**Biaxial strain in the (0001) plane as a means of setting the in-plane stress of CdPtF6 (R-3)**

The aim here is to find the biaxial strain in the (0001) plane for which CdPtF6 (R-3) has an in-plane stress of 0.30 GPa, within 0.07 GPa, using PBEsol calculations in GPAW. Runs are limited to -2.4, -1.2, +1.2 and +2.4 %, and no intermediate settings are available.

Starting at -1.2 %, we obtain -0.38 GPa.

So far the value is too low. It is known that more stretching needs more tensile stress. The search therefore moves to +2.4 %, which gives 0.54 GPa.

A straight line through the last two runs reaches the target at about +1.5 %. The nearest available setting is +1.2 %, which gives 0.32 GPa.

This agrees with the target of 0.30 GPa within the tolerance, and the search ends after three runs.